### A crystal with the chosen effective electron mass among crystals of two elements

The question is which of 9 crystals of two elements has an effective electron mass of 0.036 mₑ, within 0.007 mₑ. The effective electron mass is calculated for one candidate at a time with WC in Elk 10.4.9. Before these calculations, all structures were relaxed with r2SCAN. Earlier calculations already give the minimum direct gap for every candidate. These values are collected in the following table.

\begin{tabular}{lrr}
\hline
candidate & structure & minimum direct gap (eV) \\
\hline
GaP & zinc blende & 1.71 \\
BAs & zinc blende & 3.25 \\
Cs3As & Fm-3m & 1.04 \\
BP & zinc blende & 3.40 \\
Cs3Sb & Fm-3m & 1.04 \\
InP & zinc blende & 0.45 \\
BSb & zinc blende & 2.50 \\
NaI & rock salt & 3.55 \\
NaCl & rock salt & 5.06 \\
\hline
\end{tabular}

Among crystals of two elements, the minimum direct gap and the effective electron mass have mostly risen together in earlier results: where the minimum direct gap is larger, the effective electron mass is usually larger. The search uses this as a guide.

I start with Cs3Sb, which gives 0.148 mₑ.

That is too high, so the next candidate should have a smaller minimum direct gap: InP, with 0.45 eV. It gives 0.037 mₑ.

That matches the target of 0.036 mₑ, and the search stops after two runs.